PET-OMat-S+D3(BJ) calculations in UPET 0.3.1 are used to find at which biaxial strain in its plane the film height of SiSnSe2S2 (single layer) equals 2.90 Å, within 0.01 Å. Calculations can be carried out only at the following settings: -1.2, 0, +1.2 and +2.4 %.

The search starts at 0 %, which gives 2.97 Å.

To find the direction, a second run is made at +2.4 %, because the first value is too high. The result is 2.90 Å. This meets the target of 2.90 Å within the tolerance, and no further runs are needed after two runs.